Band gap of crystals of space group I-4: search for a set value

Task: among 10 crystals of space group I-4, find one with a band gap of 3.548 eV (tolerance 0.200 eV). Method: rev-vdW-DF2, in CP2K 2026.2, one candidate per run. The table lists the mean nearest-neighbour distance of each candidate as obtained in earlier calculations.

```
candidate  mean nearest-neighbour distance (Å)
ZnAl2Se4                                  2.43
ZnIn2Se4                                  2.54
ZrSi5N8                                   1.77
BAsO4                                     1.52
Al2CdS4                                   2.31
BNO4                                      1.42
LiZnPSe4                                  2.33
LiZnPTe4                                  2.58
BPO4                                      1.49
ZnGaInTe4                                 2.71
```

The choice is guided by earlier results for crystals of space group I-4, in which those with a larger mean nearest-neighbour distance mostly have a smaller band gap.

First, ZnIn2Se4. Result: 0.810 eV.

Too low. Next candidate, smaller in mean nearest-neighbour distance: Al2CdS4 (2.31 Å), with 2.740 eV.

Too low, so a crystal with a smaller mean nearest-neighbour distance is next: ZrSi5N8, with mean nearest-neighbour distance 1.77 Å. It gives 3.282 eV.

Estimate (straight line, last two results): mean nearest-neighbour distance of 1.50 Å. Remaining candidate closest to it: BPO4, 1.49 Å. Result: 7.191 eV.

Since the last result is too high, the next candidate has a larger mean nearest-neighbour distance: BAsO4, at 1.52 Å, giving 4.119 eV.

Result: no crystal found. From the results so far and the rule that guided the search, the wanted crystal should have a mean nearest-neighbour distance between 1.52 Å and 1.77 Å. No untried candidate lies in this interval. Closest result: ZrSi5N8, with 3.282 eV.